Finding a specified change in volume per atom among point defects in crystals that contain cadmium

Among 11 point defects in crystals that contain cadmium, we seek one whose change in volume per atom equals 2.2 % within 0.1 %. The change in volume per atom is computed with r2SCAN+rVV10 in the unnamed plane-wave code, for a single candidate per run.

We begin from values obtained in earlier calculations. The distance to the site's neighbours of each candidate is shown below.

| candidate | crystal structure | defect | mean distance to neighbours (Å) |
|---|---|---|---|
| Cd2TeSe | P-4m2 | In-doped, cell of 32 atoms | 2.80 |
| ZnCd2Te3 | Imm2 | In-doped, cell of 30 atoms | 2.93 |
| CdTe | wurtzite | 12.5% Ge | 2.63 |
| BaCd2P2 | P-3m1 | Sn-doped, cell of 30 atoms | 2.82 |
| Mg3Zn2CdO6 | P31m | Li-doped, cell of 36 atoms | 1.95 |
| Al4CdP4Se | R3m | As-doped, cell of 40 atoms | 2.54 |
| Zn2CdTe3 | P3m1 | Au-doped, cell of 24 atoms | 2.71 |
| CdS | zinc blende | Cr-doped, cell of 32 atoms | 2.40 |
| Cd2Sn2Sb3P | C2 | In-doped, cell of 32 atoms | 2.75 |
| CdCu2SnTe2S2 | Fmm2 | 20% Ga | 2.49 |
| CdSn5S6 | Pm | In-doped, cell of 24 atoms | 2.68 |

The choice is guided by earlier results for point defects in crystals that contain cadmium. In those, crystals with a larger distance to the site's neighbours mostly show a larger change in volume per atom.

The first candidate is In-doped CdSn5S6. Its change in volume per atom comes out as -1.5 %.

The value falls short of the target. A candidate with a larger distance to the site's neighbours is In-doped ZnCd2Te3 (2.93 Å), and its result is 2.5 %.

A straight line through the last two results puts the target at a distance to the site's neighbours of about 2.91 Å. Of the remaining candidates, Sn-doped BaCd2P2 (2.82 Å) comes nearest. It gives 2.2 %.

That meets the target of 2.2 %, so the search stops with this crystal.